At which pressure does the lattice parameter a of Cd2TeS (R3m) come to 4.2846 Å, within 0.0020 Å? The following runs with Stillinger-Weber in LAMMPS 22 Jul 2025 settle this. Only the settings 0, 0.5, 1 and 1.5 GPa can be used for runs.

The first run, at 1 GPa, gives 4.2998 Å.

The next run uses 1.5 GPa. It was chosen because the value so far is too high and because pressure usually shortens the lattice parameters. The result is 4.2848 Å. The result is within the tolerance, which ends the search.